Task: find the biaxial strain in the (001) plane at which the volume per atom of NbSi2 (I4/mmm) reaches 14.77 Å³, within 0.02 Å³. Calculations with PET-OMat-S in UPET answer this. The available settings are -0.5, 0, +0.5 and +1 %, and nothing in between can be run.

The first run, at +0.5 %, gives 14.99 Å³.

Current value: too high. It is known that stretching a crystal usually gives it more volume. Accordingly, −0.5 % comes next and gives 14.77 Å³.

Here the search ends, since the result is within the tolerance.